Matching a required shear modulus within a set of crystals that contain nitrogen

Our goal is a crystal with a shear modulus of 105.3 GPa, allowing 5.0 GPa either way. There are 11 crystals that contain nitrogen to choose from, and each calculation, done with PET-OMAD-S+D3(BJ) in UPET, covers one of them.

For each candidate, the formation energy is known from earlier calculations and is shown in the table.

| candidate | formation energy (eV/atom) |
|---|---|
| Y2Sc4GaInN8 (Pm) | -1.5948 |
| AlGa5N6 (Cm) | -0.8260 |
| ZnGeN2 (R-3m) | -0.0591 |
| Y2Al2Ga3N7 (R3m) | -0.9714 |
| GaInBN3 (Cm) | -0.4581 |
| Y2Al5InN8 (R-3m) | -1.2400 |
| GaIn2AsN2 (Imm2) | -0.1230 |
| ScInN2 (R-3m) | -1.0623 |
| YSc2N3 (P-3m1) | -2.1161 |
| Zn2BrN (P3m1) | -0.2662 |
| Al4Ga3As6N (R3m) | -0.2692 |

Earlier results for crystals that contain nitrogen show that those with a higher formation energy mostly have a lower shear modulus. We use this to guide the choice.

Starting with YSc2N3, we get 155.8 GPa. That's above the target. Next is Y2Sc4GaInN8, whose formation energy is higher at -1.5948 eV/atom, and it gives 116.3 GPa. Using a linear estimate through the last two points, we aim for a formation energy of about -1.4496 eV/atom. That leads us to Y2Al5InN8, with -1.2400 eV/atom, and the result is 145.3 GPa. The value for Y2Al5InN8 went the wrong way. This shows that the formation energy is only a rough guide. Since the result exceeds the target, the next candidate has a higher formation energy. This is AlGa5N6 (-0.8260 eV/atom), which gives 103.1 GPa. The result is close enough, so the search can stop here with this crystal.